## Searching crystals that contain gallium for a target minimum optical phonon frequency

This section identifies which of 12 crystals that contain gallium has a minimum optical phonon frequency of 28 cm⁻¹, within 3 cm⁻¹. We calculated candidates one by one with PET-OMat-S in UPET 0.3.1. The candidates and their bulk modulus, taken from earlier calculations, are given below.

| candidate | structure | bulk modulus (GPa) |
|---|---|---|
| Al3Ga4Sb7 | R3m | 47.13 |
| AlGaS3 | R3c | 89.31 |
| Al3Ga3In2N8 | Pm | 159.00 |
| ScAl3Ga2N6 | P3m1 | 171.18 |
| AlGa7Pt4 | Amm2 | 96.73 |
| GaIn5N6 | Pm | 124.01 |
| Al3Ga3AsN5 | Cm | 142.36 |
| Al2GaIn2As5 | R3m | 56.67 |
| ScAlGa2N4 | Pm | 161.48 |
| GaCu6Sb | Pmm2 | 104.92 |
| NaLiGa2Se4 | C222_1 | 27.44 |
| ScGaN2 | P4/mmm | 190.87 |

We guided the choice by a trend seen in earlier results for crystals that contain gallium. Those with a higher bulk modulus mostly show a higher minimum optical phonon frequency.

We began with AlGa7Pt4, which gives 50 cm⁻¹. To lower the result, we chose Al2GaIn2As5, whose bulk modulus is lower (56.67 GPa). This gives 34 cm⁻¹. A linear estimate places the target near a bulk modulus of 41.65 GPa. The closest remaining candidate is Al3Ga4Sb7, with 47.13 GPa, which gives 26 cm⁻¹. The result lies within the tolerance. This crystal is the one sought for a target of 28 cm⁻¹, found after three runs.